At which biaxial strain in the (001) plane does the volume per atom of Zr2HfTiN4 (P2/m) reach 11.369 Å³, within 0.020 Å³? Calculations with PET-OMAD-S in UPET answer this. Calculations can be run at 0, +1.2, +2.4 and +3.6 % and at no other settings.

Starting at 0 %, the result is 11.093 Å³. The current value is too low. Since stretching a crystal usually gives it more volume, the next run uses +1.2 %, which gives 11.230 Å³. A straight line through the last two runs reaches the target at about +2.4 %. The nearest available setting, +2.4 %, gives 11.367 Å³. The result lies within the tolerance of the target, and the search stops after three runs.